# Finding the biaxial strain in the (001) plane that gives SnSiO4 (Cmmm) a chosen volume per atom

At which biaxial strain in the (001) plane does the volume per atom of SnSiO4 (Cmmm) come to 10.071 Å³, within 0.020 Å³? I answered this with calculations using PBE in the unnamed code. Only -3, -2, -1 and 0 % can be used as settings.

The first run, at −3 %, gives 9.813 Å³. At this point the result was too low. It is known that stretching a crystal usually gives it more volume, so the next run used −2 % and gave 9.937 Å³. A straight line through the last two runs reaches the target at about −0.9 %. The nearest available setting is −1 %, which gives 10.067 Å³. This is within the tolerance of the target, so I stopped the search here.